## Finding the strain along [110] under uniaxial stress that gives GaInSb2 (P-4m2) a set uniaxial stress

Find, with PBEsol in VASP, the strain along [110] under uniaxial stress that gives GaInSb2 (P-4m2) a uniaxial stress of 0.4 GPa within 0.1 GPa. The search is restricted to the settings -2, -1, +1 and +2 %.

At −2 %: −0.8 GPa.

The value is too low. Since more stretching needs more tensile stress, the next setting is +1 %, which gives 0.4 GPa.

+1 % meets the target with 0.4 GPa. Total: two runs.